We search 12 crystals that contain scandium for one with an effective electron mass of 0.472 mₑ (to within 0.020 mₑ), calculating candidates one by one with r2SCAN+rVV10 in VASP. For each candidate, the minimum direct gap is already known from earlier calculations:

\begin{tabular}{lrr}
\hline
candidate & structure & minimum direct gap (eV) \\
\hline
ScB2N3 & Fmm2 & 2.51 \\
ScGeBi3S7 & P3m1 & 1.16 \\
LaScO3 & P3m1 & 4.19 \\
ScInN2 & R-3m & 3.02 \\
SrSc2B2O7 & R32 & 4.82 \\
ScGaN2 & R-3m & 3.31 \\
Sc2TeSe2 & R3m & 1.38 \\
ScBN2 & Pmma & 1.70 \\
ScInN2 & P4/mmm & 1.36 \\
LiScRhSb & F-43m & 1.35 \\
MgSc2O4 & I4/mmm & 3.47 \\
ScInN2 & R3m & 1.66 \\
\hline
\end{tabular}

Earlier results for crystals that contain scandium show that those with a larger minimum direct gap mostly have a larger effective electron mass, which guides our choice among them.

Sc2TeSe2 comes first, and its effective electron mass is 0.509 mₑ. To bring the value down, the search moves to a smaller minimum direct gap and takes ScGeBi3S7 (1.16 eV), which gives 0.254 mₑ. Fitting a straight line to the last two results gives a minimum direct gap near 1.35 eV. Running LiScRhSb, at 1.35 eV, yields 0.483 mₑ. The search ends here, since this crystal is the one that matches 0.472 mₑ.